## Screening crystals of space group P-4m2 that contain arsenic for a target band gap

Goal: among 9 crystals of space group P-4m2 that contain arsenic, find one with a band gap of 0.65 eV within 0.03 eV. The band gap is computed with PBEsol in Quantum ESPRESSO for one candidate after another.

I collected the formation energy of the candidates from earlier calculations in the following table.

```
candidate    formation energy (eV/atom)
Al4Bi3As                          0.014
Al2SbAs                          -0.250
In2AsN                            0.085
Al6AsP5                          -0.552
Na2MgZnAs2                       -0.516
GaInAs2                          -0.233
AlGaIn2As4                       -0.268
Al2Ga2SbAs3                      -0.270
Mn2CuAgAs2                        0.108
```

Earlier results for crystals of space group P-4m2 that contain arsenic show that those with a higher formation energy mostly have a smaller band gap. This relation guides the choice among the candidates. Starting with GaInAs2, I obtain a band gap of 0.00 eV. Since the result is below the target, I picked a crystal with a lower formation energy: Al6AsP5, at -0.552 eV/atom. It gives 1.30 eV. Since the result is above the target, I picked a crystal with a higher formation energy: Al2SbAs, at -0.250 eV/atom. It gives 0.64 eV. The result meets the target value 0.65 eV, so this is the crystal I was looking for.